A search of crystals that contain silicon by entropy at 298 K

This section searches 11 crystals that contain silicon for one with an entropy at 298 K of 29.44 J/(K·mol of atoms). A deviation of 0.80 J/(K·mol of atoms) is allowed. Each candidate is calculated separately with PBEsol in Quantum ESPRESSO. The next table shows one value per candidate. It is the mean nearest-neighbour distance, taken from earlier calculations.

| candidate | mean nearest-neighbour distance (Å) |
|---|---|
| PtIrSi (half-Heusler) | 2.433 |
| LaIr2Si2 (I4/mmm) | 2.562 |
| Ni2Si (I4/mmm) | 2.277 |
| Sr2Si (Pnma) | 3.163 |
| Si3C5 (P-43m) | 1.732 |
| SrAlSiH (P3m1) | 2.114 |
| Si3Ge (P-4m2) | 2.366 |
| MoSi2 (I4/mmm) | 2.586 |
| BaSr2Al3Si3H3 (R3) | 2.122 |
| Ba2Si (Pnma) | 3.274 |
| SrAl2Si2 (P-3m1) | 2.641 |

Among crystals that contain silicon, a larger mean nearest-neighbour distance mostly goes with a higher entropy at 298 K. This is known from earlier results. It helps us choose the next candidate. The first crystal to be calculated is BaSr2Al3Si3H3. It gives 22.69 J/(K·mol of atoms). Since the value is too low, the search moves to a larger mean nearest-neighbour distance. The next candidate is PtIrSi, with 2.433 Å. It gives 29.44 J/(K·mol of atoms). The result lies within the tolerance. This crystal is the answer, found after two runs.